The aim is to find, among 10 crystals that contain gallium, one with a shear modulus of 76 GPa, to within 2 GPa. Candidates are calculated one after another with SevenNet-0, using SevenNet 0.13.0.

The table below collects the mean nearest-neighbour distance for every candidate, as found in earlier calculations.

```
candidate             mean nearest-neighbour distance (Å)
AlGa4SbAs4 (R3m)                                     2.50
Al3GaCd4As4S4 (R3m)                                  2.42
Ga2O3 (R-3c)                                         1.95
YGaN2 (P-4m2)                                        2.10
Nb3V3Ga2 (R32)                                       2.57
AlGaInSb3 (Cm)                                       2.72
YGaPb (P-62m)                                        2.98
AlGaInP3 (Cm)                                        2.41
Ga4Ni3 (C2/m)                                        2.42
GaInAsN (I2_12_12_1)                                 2.20
```

Earlier results for crystals that contain gallium show that those with a larger mean nearest-neighbour distance mostly have a lower shear modulus. This guides the choice of the next candidate.

1. We start with AlGaInSb3. Its shear modulus comes out as 14 GPa.
2. That is below the target, so the next candidate has a smaller mean nearest-neighbour distance: Ga2O3, at 1.95 Å. It gives 76 GPa.

So this crystal meets the target 76 GPa, and no further candidates need to be checked.